# Which biaxial strain in its plane gives PtSeS (single layer) the film height we want?

At which biaxial strain in its plane does the film height of PtSeS (single layer) reach 2.854 Å, within 0.010 Å? I answer this with GFN1-xTB calculations in tblite. For this exercise, runs are possible at -3, -1.5, 0, +1.5 and +3 % only.

The first calculation is at 0 %. It gives 2.709 Å. This is too low, and one run does not tell me which way to go. So I make a second run at +1.5 %, which gives 2.635 Å. Drawing a straight line through the last two results, I expect the target near −2.9 %. I run the closest available setting, −3 %, and get 2.860 Å. This meets the target of 2.854 Å within the tolerance, and the search stops.